To find which of 16 crystals that contain vanadium reaches a maximum zone-centre phonon frequency without LO shift of 380.00 cm⁻¹ within 20.00 cm⁻¹, the maximum zone-centre phonon frequency without LO shift is calculated for one candidate after another with PET-OMat-S in UPET.

Earlier calculations give the volume per atom of each candidate:

```
candidate,volume per atom (Å³)
Li2VCo3O8 (R3m),9.479
NbVRu2O8 (Pm),11.094
VSnS4 (Cmmm),21.018
V2CN (P-6m2),10.419
VWO5 (Pmma),11.724
VNiSi4 (R-3m),14.151
V2Co3Cu3 (C2/m),11.532
VNi2Sb (Heusler),13.954
Ta4VN5 (P-6m2),10.535
Ti3V5C4 (P3m1),11.610
TiV3Mo8 (P-4m2),16.432
HfNbVO6 (Cm),12.850
TaVCN (P4/mmm),10.168
VPt3 (Cu3Au type),15.024
VCo2Pb (Heusler),14.433
Zr3V3C4 (P3m1),13.342
```

In earlier results for crystals that contain vanadium, the maximum zone-centre phonon frequency without LO shift is mostly lower when the volume per atom is larger. This is used to choose the next candidate. For VPt3, the first candidate, the maximum zone-centre phonon frequency without LO shift comes out as 174.43 cm⁻¹. The value is below the target, so HfNbVO6 comes next. Its volume per atom, 12.850 Å³, is smaller, and its result is 773.06 cm⁻¹. The straight line through the last two results reaches the target at a volume per atom of about 14.277 Å³, and VNiSi4 (14.151 Å³) is closest among those left. It gives 384.07 cm⁻¹. This is the crystal that was looked for, after three runs.